Using PBE+D3(BJ) in VASP 6.6.1, we look for the biaxial strain in the (0001) plane at which InBiSe (P3m1) reaches a density of 8.048 g/cm³, allowing 0.007 g/cm³ either way. Only a fixed set of settings is available for runs, namely -0.8, 0, +0.8 and +1.6 %.

We start at -0.8 % and get 8.132 g/cm³. So far the result is too high. The physics helps here: stretching a crystal usually lowers its density. Following that, we go to 0 %, which gives 8.085 g/cm³. A linear estimate from the last two runs gives about +0.63 %. The nearest setting we can use is +0.8 %, and it gives 8.045 g/cm³. This is close enough to the target of 8.048 g/cm³, which ends the search after three runs.